Adjusting the biaxial strain in the (010) plane to obtain a chosen volume per atom for HfMo2N3 (C2/m)

The question addressed by these PBEsol calculations in the unnamed plane-wave code is at which biaxial strain in the (010) plane the volume per atom of HfMo2N3 (C2/m) equals 10.59 Å³, within a tolerance of 0.02 Å³. Only the settings 0, +0.8, +1.6 and +2.4 % were available for the runs.

A first calculation at 0 % returns 10.38 Å³. At this point the result is too low. It is known that stretching a crystal usually gives it more volume. This points the search toward +0.8 %, where the value is 10.49 Å³. According to a straight line through the previous two runs, the target lies at about +1.53 %. At +1.6 %, the setting closest to this, the calculation gives 10.59 Å³. This is within the tolerance of the target, so the search ends here.